The minimum direct gap of crystals of space group P-4m2 that contain oxygen compared with a target value

A crystal with a minimum direct gap of 1.27 eV, to within 0.08 eV, is to be found among 12 crystals of space group P-4m2 that contain oxygen. Each candidate is calculated in turn with PBEsol in SIESTA.

The volume per atom of each candidate, known from earlier calculations, is listed in the following table.

| candidate | volume per atom (Å³) |
|---|---|
| YNbO4 | 11.3 |
| LuNbO4 | 11.1 |
| LuTaO4 | 11.0 |
| ScNbO4 | 10.4 |
| ZrGeO4 | 10.6 |
| ScTaO4 | 10.4 |
| ZrTiO4 | 10.4 |
| ZrHfO4 | 11.0 |
| MgCd3O4 | 15.2 |
| Bi2SeCl2O | 22.8 |
| CaZnO2 | 12.6 |
| Bi2SCl2O | 21.6 |

For crystals of space group P-4m2 that contain oxygen, earlier results indicate that the minimum direct gap mostly falls as the volume per atom rises. Candidates were therefore chosen on this basis. First, YNbO4 is calculated, giving a minimum direct gap of 2.00 eV. The last value lies above the target. Moving to a larger volume per atom, MgCd3O4 (15.2 Å³) is calculated, and 0.23 eV is obtained. A straight line through the last two results puts the target at a volume per atom of about 12.9 Å³. Of the remaining candidates, CaZnO2 comes closest with 12.6 Å³, and it gives 1.83 eV. The search is concluded without a match. From the results obtained and the rule used to guide the search, the wanted crystal is expected to have a volume per atom between 12.6 Å³ and 15.2 Å³, but none of the untried candidates falls within this interval. The closest value found was that of CaZnO2, 1.83 eV.